Screening films with (010) faces by electron affinity

Candidates: 9 films with (010) faces. Target electron affinity: 4.272 eV, within 0.030 eV. Method: LDA in VASP, one candidate at a time. All crystal structures come from an earlier relaxation with r2SCAN. Earlier calculations supply the band gap for each candidate. The table below gives them.

| candidate | crystal structure | film | band gap (eV) |
|---|---|---|---|
| Al2Ga3InSb6(010) | Cm | 13.1 Å | 0.567 |
| Cd2TeSe(010) | Pmn2_1 | 8.9 Å | 1.189 |
| AlGa3PN3(010) | Cm | 8.3 Å | 1.189 |
| TlAgTe(010) | Pnma | 9.7 Å | 0.884 |
| KCSN(010) | Pbcm | 9.9 Å | 4.106 |
| BeCd4Te3Se2(010) | Cm | 8.7 Å | 1.466 |
| Ge2BiSbTe5(010) | Cm | 9.1 Å | 0.162 |
| In3AsP2(010) | Imm2 | 12.6 Å | 0.686 |
| HgP4(010) | P2_1/c | 13.0 Å | 0.418 |

Earlier results for films with (010) faces show a trend. Those with a larger band gap mostly have a smaller electron affinity. This guides the choice.

The first candidate is Cd2TeSe(010). Its electron affinity comes out at 4.476 eV. The result exceeds the target. So the search moves to a larger band gap, picking BeCd4Te3Se2(010) (1.466 eV). The result is 4.260 eV. This is the crystal sought. The search ends.